Finding the share of Si replaced by Ge that gives a target lattice parameter b for TiSi2 (Cmcm)

Target: lattice parameter b of TiSi2 (Cmcm) equal to 13.712 Å within 0.010 Å, varying share of Si replaced by Ge. Method SevenNet-l3i5, code SevenNet. Only 0, 5, 12.5 and 25 % can be run, and nothing in between.

I began at 0 % and got 13.477 Å. Too low at the extreme setting means the remaining settings are all on one side. The next run uses 12.5 % and returns 13.590 Å. A straight line through the last two runs hits the target at about 26.0 %. The nearest available setting is 25 %, which gives 13.711 Å. That is close enough to 13.712 Å to be within the tolerance, so no further runs are needed.